### Screening crystals of three elements for a target effective electron mass

We want to find, among 8 crystals of three elements, one whose effective electron mass is 0.215 mₑ to within 0.009 mₑ. Each candidate is calculated in turn with RPBE+D3 in VASP. Structure relaxation was done separately with PBE+D3(BJ) before the calculations shown here. The table below collects the minimum direct gap for every candidate, taken from earlier calculations.

| candidate | structure | minimum direct gap (eV) |
|---|---|---|
| ZnCdBr4 | C2/m | 3.2 |
| In2Cd2O5 | P-3m1 | 0.7 |
| SiGe2P3 | Cm | 0.4 |
| HgIBr | P-4m2 | 1.0 |
| ZnCdCl4 | C2/m | 4.1 |
| LiBiCl4 | C2/m | 3.1 |
| MgSn3O4 | Amm2 | 2.1 |
| HgIF | P-4m2 | 0.7 |

Among crystals of three elements, a larger minimum direct gap has mostly gone together with a larger effective electron mass in earlier results. We use this to choose the next candidate.

A first calculation for MgSn3O4 gives an effective electron mass of 0.313 mₑ. The target lies below this value. The next crystal should have a smaller minimum direct gap, and In2Cd2O5, at 0.7 eV, is chosen. Its result is 0.166 mₑ. A linear estimate based on the last two results points to a minimum direct gap of about 1.2 eV. Among the candidates still open, HgIBr (1.0 eV) is nearest, giving 0.214 mₑ. This crystal therefore fulfils the search, which ends after three runs.